### A target minimum direct gap among crystals of space group P-62m

Using PBE in VASP, the minimum direct gap is calculated candidate by candidate until one of the 8 crystals of space group P-62m comes within 0.1 eV of 1.4 eV.

Already available for all candidates is the mean atomic mass, given in this table.

| candidate | mean atomic mass (u) |
|---|---|
| Ba2NaLiBi2 | 120.4 |
| Ba2H3Se6N | 63.8 |
| Rb5CuSe3 | 80.9 |
| Ba2NaLiSb2 | 91.4 |
| Ba2NaLiP2 | 61.1 |
| K5LiS3 | 33.2 |
| K5AgTe3 | 76.2 |
| Ba2NaLiAs2 | 75.7 |

Earlier results for crystals of space group P-62m show that those with a higher mean atomic mass mostly have a smaller minimum direct gap. This guides the choice of candidates.

For Ba2NaLiAs2, the first candidate, the result is 0.7 eV.

Since the value is below the target, a candidate with a lower mean atomic mass is chosen: K5LiS3, at 33.2 u. Its result is 1.7 eV.

With the result too high, Ba2NaLiP2 follows, having a higher mean atomic mass of 61.1 u. It gives 0.8 eV.

Outcome of the search: no match. From the guiding rule and the results so far, the mean atomic mass sought is between 33.2 u and 61.1 u. Among the candidates that remain untried, none has a value in this range. Of all the computed crystals, K5LiS3 came closest, at 1.7 eV.